Sought is the biaxial strain in its plane that brings the minimum direct gap of GaSe (single layer) to 2.47 eV, to within 0.04 eV, as calculated with PBEsol in FLEUR MaX-R8.1. The setting must be one of -2, -1, 0, +1 and +2 %, as no other runs are possible.

At +2 %, the first run gives 1.79 eV.

Result of the first run: too low, at an extreme setting. That leaves the settings on one side only. Next: +1 %, which gives 2.01 eV.

Next comes -1 %, the available setting nearest to -1.1 %, where a straight line through the last two runs reaches the target. It gives 2.48 eV.

This is within the tolerance, so the search ends here.